Target: a volume per atom of 23.82 Å³ for MgPbSeS (R3m), to within 0.04 Å³. Variable: share of Pb replaced by Sn. Calculations: PET-OMat-S, UPET. Calculations are available only at 0, 33.3, 66.7 and 100 %.

At 100 %, the calculation yields 23.10 Å³. The value from the first run, taken at the outermost setting, was too low. This left one side of the range open, and 66.7 % was tried next, with the result 23.37 Å³. The straight line through the previous two results meets the target at roughly 11 %, so the next run is at 0 %, the closest setting available. It gives 23.83 Å³. This is within the tolerance of the target, and the search ends.